## AsS (C2/c): setting the lattice parameter a with the pressure

Using rev-vdW-DF2 in Quantum ESPRESSO, we look for the pressure that brings the lattice parameter a of AsS (C2/c) to 9.61 Å, with a tolerance of 0.03 Å. The available settings are limited to 0, 1.5, 3 and 4.5 GPa.

The first calculation is done at 0 GPa. It comes out at 10.07 Å. Our current value is too high, and pressure usually shortens the lattice parameters. The search therefore moves to 3 GPa, which gives 9.61 Å. That is within the tolerance, so the search ends here.